**Which of the crystals of space group P4/mmm has the wanted minimum direct gap?**

Using WC in Quantum ESPRESSO, we calculate the minimum direct gap of 11 crystals of space group P4/mmm one at a time until one reaches 1.97 eV, within 0.10 eV. Previous calculations supply the volume per atom for all candidates, which the table shows.

| candidate | volume per atom (Å³) |
|---|---|
| NaLaHf2O6 | 13.6 |
| ScAlN2 | 10.0 |
| GaAlN2 | 8.9 |
| NaLiCl2 | 19.8 |
| NaLaZr2O6 | 13.8 |
| RbLaHf2O6 | 13.8 |
| HfSnO4 | 10.9 |
| Ba2TiSnO6 | 13.4 |
| RbLaTi2O6 | 12.0 |
| ScInN2 | 12.0 |
| InAlN2 | 10.8 |

For crystals of space group P4/mmm, earlier results link a larger volume per atom to a larger minimum direct gap in most cases. We let this steer the search.

We begin the search with ScAlN2 and obtain 0.62 eV. The result falls short, so we pick RbLaTi2O6, whose volume per atom is larger at 12.0 Å³. We obtain 2.02 eV. This is the crystal we are looking for, so the search stops here.